Here the question is which of 11 crystals that contain yttrium has an effective electron mass of 0.524 mₑ, within 0.050 mₑ. To answer it, I calculate the effective electron mass with mBJ in VASP 6.6.1, one crystal at a time. All structures come from an earlier relaxation with r2SCAN. Earlier calculations give the minimum direct gap of each candidate, listed in the table below.

| candidate | structure | minimum direct gap (eV) |
|---|---|---|
| Y2AlIn3N6 | Cm | 1.578 |
| YTaNbInO8 | P2 | 4.596 |
| Y3Sc3Ta2O14 | C2 | 4.856 |
| YAlGa2N4 | I-4 | 3.736 |
| YScAlN3 | Amm2 | 1.310 |
| YAl2BiO6 | P-3m1 | 3.836 |
| YSc2AlO6 | P-6m2 | 5.226 |
| La2Y2Al2O9 | P3m1 | 3.425 |
| YIn4N5 | I4/m | 1.851 |
| Y2Mg3As4 | P-43m | 2.178 |
| YNbO4 | Cmmm | 3.340 |

For crystals that contain yttrium, earlier results suggest that the effective electron mass is mostly larger where the minimum direct gap is larger. I let this guide the search.

First I calculate YSc2AlO6, which gives 0.713 mₑ. To bring the value down, I go to a crystal with a smaller minimum direct gap: YTaNbInO8 (4.596 eV). It gives 2.277 mₑ. I expected YTaNbInO8 to come closer, but its result moved away from the target. The minimum direct gap is clearly not all that counts, so I continue. Since the value is too high, I choose a crystal with a smaller minimum direct gap, namely Y2AlIn3N6 at 1.578 eV. Its result is 0.165 mₑ. The linear estimate from the last two results is a minimum direct gap of about 2.091 eV. Among the remaining crystals, Y2Mg3As4 with 2.178 eV is nearest, and its result is 0.499 mₑ. This candidate is the one I wanted, found after four runs.